**Reaching a target Grüneisen parameter in RuSe2 (Pa-3) by adjusting the pressure**

The question here is at which pressure the Grüneisen parameter of RuSe2 (Pa-3) reaches 1.624, within 0.006. We answer it with PET-OMAD-S calculations in UPET 0.3.1. The available settings are limited to 0, 1.5, 3, 4.5 and 6 GPa.

Our first try is at 0 GPa, which gives 1.637. The value from the first run, made at one end of the range of settings, is too high. The remaining candidates all lie on one side of it. Taking 3 GPa next, we get 1.591. A linear estimate from the last two runs points to about 0.8 GPa. The nearest setting we can use is 1.5 GPa, and it gives 1.623. The search is complete after three runs. The setting 1.5 GPa gives 1.623, which meets the target of 1.624.

The table below lists all the runs described above, in the order in which they were made.

| pressure (GPa) | Grüneisen parameter at 300 K |
|---|---|
| 0 | 1.637 |
| 3 | 1.591 |
| 1.5 | 1.623 |